At which share of Ga replaced by Al does the Young's modulus of GaInN2 (P3m1) reach 204.99 GPa, within 0.50 GPa? PET-OMat-S calculations in UPET are used to find out. Runs are available only at 0, 33.3, 66.7 and 100 %.

We begin at 0 % and obtain 194.49 GPa. With the first run at an end of the range and its result too low, the remaining candidates lie on one side. 66.7 % is run next and gives 198.68 GPa. The step helped but did not suffice. At 100 %, further along, the result is 205.27 GPa. The search is complete after three runs, since this value is within the tolerance.

For reference, the runs are listed below in the order performed.

| share replaced (%) | Young's modulus (GPa) |
|---|---|
| 0 | 194.49 |
| 66.7 | 198.68 |
| 100 | 205.27 |